We require the biaxial strain in the (001) plane that brings the volume per atom of Fe5Co2 (Fmmm) to 11.04 Å³ (tolerance 0.02 Å³). Runs were made with VASP at the PBEsol level. For this study, calculations are possible at 0, +0.8, +1.6 and +2.4 % and at no other setting.

We began at 0 %, which gives 10.94 Å³. The result stands too low, and stretching a crystal usually gives it more volume. On that basis +0.8 % is chosen next and gives 11.05 Å³.

This is within tolerance of the target, so the search ends after two runs. Interpolation between the runs suggests that 11.04 Å³ exactly corresponds to about +0.727 %.